## A crystal with a target maximum zone-centre phonon frequency without LO shift among crystals of space group P6/mmm

I looked for a crystal among 11 crystals of space group P6/mmm with a maximum zone-centre phonon frequency without LO shift of 157 cm⁻¹ within 7 cm⁻¹, calculating one candidate at a time with MACE-MPA-0 in MACE. Earlier calculations already give the volume per atom of every candidate. They are listed below.

| candidate | volume per atom (Å³) |
|---|---|
| GaCo3Ge2 | 13.9 |
| GaIr3Ge2 | 17.1 |
| In2Ni3Sb | 17.5 |
| ScCo5 | 13.0 |
| Ag2P | 17.7 |
| GaRh3Ge2 | 16.8 |
| ScFe5 | 13.6 |
| YIr5 | 17.6 |
| Ag2Bi | 23.2 |
| BaAu5 | 23.9 |
| ZrPt6Si6 | 15.6 |

Earlier results for crystals of space group P6/mmm point to a rule that holds for most of them: a larger volume per atom goes with a lower maximum zone-centre phonon frequency without LO shift. The candidates were picked on that basis.

GaRh3Ge2 comes first. The calculation gives 246 cm⁻¹. Since the value is too high, the next choice is Ag2Bi, whose volume per atom is larger at 23.2 Å³. The result is 132 cm⁻¹. That is too low, so the next candidate has a smaller volume per atom: Ag2P, at 17.7 Å³. It gives 160 cm⁻¹. That meets the target of 157 cm⁻¹, and the search stops after three runs.